To find which of 16 crystals that contain aluminium has a mean nearest-neighbour distance of 2.66 Å within 0.04 Å, candidates are calculated one at a time with PBEsol in GPAW.

Already available for all candidates is the mean atomic mass, listed here:

```json
[
  {"candidate": "Al2Ir (P4/mmm)", "mean atomic mass (u)": 82},
  {"candidate": "TaAl2Ni (I4/mmm)", "mean atomic mass (u)": 73},
  {"candidate": "Al8BiAs7 (Pmm2)", "mean atomic mass (u)": 59},
  {"candidate": "Al4SiO8 (C2/m)", "mean atomic mass (u)": 20},
  {"candidate": "Al3CdPd2 (Fmm2)", "mean atomic mass (u)": 68},
  {"candidate": "AlNO4 (I-4)", "mean atomic mass (u)": 17},
  {"candidate": "Al4GaAs5 (Imm2)", "mean atomic mass (u)": 55},
  {"candidate": "AlGa3In2Sb3As3 (P1)", "mean atomic mass (u)": 88},
  {"candidate": "Li2AlGaTeSe3 (P1)", "mean atomic mass (u)": 59},
  {"candidate": "Ti3AlCu4 (Im-3m)", "mean atomic mass (u)": 53},
  {"candidate": "TaAl (C2/m)", "mean atomic mass (u)": 104},
  {"candidate": "Ti3NbAl12 (Im-3m)", "mean atomic mass (u)": 35},
  {"candidate": "Nb3Al2Mo3 (Pmm2)", "mean atomic mass (u)": 78},
  {"candidate": "AlAgGe (half-Heusler)", "mean atomic mass (u)": 69},
  {"candidate": "Al4Pt2W3 (C222)", "mean atomic mass (u)": 117},
  {"candidate": "AlGaTeS2 (Pmm2)", "mean atomic mass (u)": 58}
]
```

For crystals that contain aluminium, earlier results suggest that the mean nearest-neighbour distance is mostly larger where the mean atomic mass is higher. The choice of candidates follows this trend. The first candidate is Al3CdPd2, with a mean nearest-neighbour distance of 2.61 Å. That is too low, so a crystal with a higher mean atomic mass comes next: TaAl2Ni, whose mean atomic mass is 73 u. It gives 2.72 Å. That is too high, so a crystal with a lower mean atomic mass comes next: AlAgGe, whose mean atomic mass is 69 u. It gives 2.65 Å. This is the crystal the search was looking for, found after three runs.